**Finding the pressure that gives TiAl (P4/mmm) a chosen lattice parameter c**

For TiAl (P4/mmm), we want to find the pressure at which the lattice parameter c comes to 3.9674 Å, within 0.0090 Å. We answer this with calculations using r2SCAN in the unnamed plane-wave code. To answer this, we work with a short list of settings: 0, 5, 10, 15 and 20 GPa. No other settings can be used for the runs.

The first run, at 0 GPa, gives 4.0636 Å. At this point the result is too high. Here a basic fact helps us: pressure usually shortens the lattice parameters. Following it, we choose 5 GPa for the next run and obtain 4.0108 Å. If we draw a straight line through the last two results, it meets the target at roughly 9.1 GPa. We take the closest available setting, 10 GPa, and get 3.9653 Å. We have reached 3.9674 Å within the tolerance, and the search ends here.

It helps to see all the runs side by side, so they are summarized below in the order in which they were done.

| pressure (GPa) | c (Å) |
|---|---|
| 0 | 4.0636 |
| 5 | 4.0108 |
| 10 | 3.9653 |